Using MACE-MPA-0 in MACE 0.3.16, we looked for the strain along [001] under uniaxial stress at which the mean nearest-neighbour distance of Ba2ZrTiO6 (P4/mmm) comes to 2.2034 Å, allowing a deviation of 0.0004 Å. The available runs are restricted to -1, -0.5, 0, +0.5 and +1 %, and intermediate settings were not computed.

A first calculation at 0 % yields 2.2014 Å. It is known that stretching a crystal usually moves its atoms apart. As the value so far is too low, the search turned to +1 %, where the result was 2.2058 Å. By a linear estimate from the last two results the target lies near +0.45 %, so the next run was at +0.5 %, the closest available, giving 2.2036 Å. The target, 2.2034 Å, is thus reached within the tolerance after three runs, and the search ends.